### Finding the share of Se replaced by S that gives Mg3ZnSe4 (Cm) its wanted band gap

The aim is to find the share of Se replaced by S at which Mg3ZnSe4 (Cm) attains a band gap of 2.011 eV, to within 0.040 eV. Calculations with PBE in VASP provide the answer. Only the settings 0, 25, 50, 75 and 100 % enter the calculations, so the answer must come from among them.

The search starts at 50 %, where the result is 2.255 eV. The first value is too high, but the way down is not yet clear. A run at 0 % gives 2.009 eV. With this result inside the tolerance, the search concludes.